The mean nearest-neighbour distance of CaTi2PbO6 (P4mm) and the pressure needed to reach a given value

The question for CaTi2PbO6 (P4mm) is this: at which pressure does its mean nearest-neighbour distance come to 2.0084 Å, within 0.0020 Å? Calculations with PBE in VASP will tell us. Here the choice is limited: a run can be performed at 0, 2.5, 5, 7.5 and 10 GPa, and at no other setting.

Our first run is made at 0 GPa and returns 1.9798 Å. A value that is too low at an end of the range tells us which way to go, since settings exist on one side only. The next step is 2.5 GPa, and this run gives 1.9994 Å. That step moved the right way yet fell short, so the next run is at 5 GPa, further along, and it yields 2.0097 Å. The result therefore lies close enough to the target of 2.0084 Å, and we stop after three runs.